# Screening crystals that contain niobium for a target density of states near the Fermi level

Among 11 crystals that contain niobium, I look for one whose density of states near the Fermi level is 0.212 states/eV per atom within 0.010 states/eV per atom. Each candidate gets its own PBE calculation in VASP 6.6.1.

I list below the known mean nearest-neighbour distance of the candidates, as obtained in earlier calculations.

```
candidate   structure  mean nearest-neighbour distance (Å)
TiTa2Nb2N5       C2/m                               2.1460
NbAlB4           Pmmm                               1.9622
HfTa2Nb2C5       Imm2                               2.2435
Ti2NbN2           R3m                               2.1268
Nb4ZnPbC2       P-6m2                               2.3879
Nb2WMo2          C2/m                               2.7440
ZrNbN2           R-3m                               2.2460
NaNb2FeO6      P4/mmm                               2.1454
HfNbSi4          Amm2                               2.5504
NbW2Mo2          C2/m                               2.7399
NbBiTe2         P-3m1                               3.0011
```

Among crystals that contain niobium, a larger mean nearest-neighbour distance has mostly gone with a higher density of states near the Fermi level in earlier results, and this guides my choice.

My first run is for Nb2WMo2, and the result is 0.544 states/eV per atom. That is too high, so I take a crystal with a smaller mean nearest-neighbour distance next: TiTa2Nb2N5, whose mean nearest-neighbour distance is 2.1460 Å. It gives 0.362 states/eV per atom. Above the target. A crystal with a smaller mean nearest-neighbour distance comes next, NbAlB4 with 1.9622 Å, giving 0.218 states/eV per atom. The result lies within the tolerance, so this crystal is the one sought.